This search looks for a minimum optical phonon frequency of 83.46 cm⁻¹, within 3.00 cm⁻¹, among 8 crystals of space group P31m. Each candidate is calculated in turn, using PBEsol in the unnamed code.

The following table gives the known bulk modulus of the candidates. All values are from earlier calculations.

```
candidate   bulk modulus (GPa)
Ta5NbC3                    267
Cd6Te3SeS2                  47
Al5InP6                     83
ScIn5N6                    138
In5BN6                     158
Zn6Te3SeS2                  59
ZnCd5SeS5                   62
Hg6Te3SeS2                  47
```

The choice follows a trend seen in earlier results for crystals of space group P31m. When the bulk modulus is higher, the minimum optical phonon frequency is mostly higher too. We start with Hg6Te3SeS2. It gives 16.50 cm⁻¹. Too low. We pick a candidate with a higher bulk modulus, ScIn5N6 (138 GPa). The result is 89.32 cm⁻¹. The result is above the target. Next is Al5InP6, whose bulk modulus is lower, at 83 GPa. It gives 81.97 cm⁻¹. The search is complete. This is the crystal it was looking for.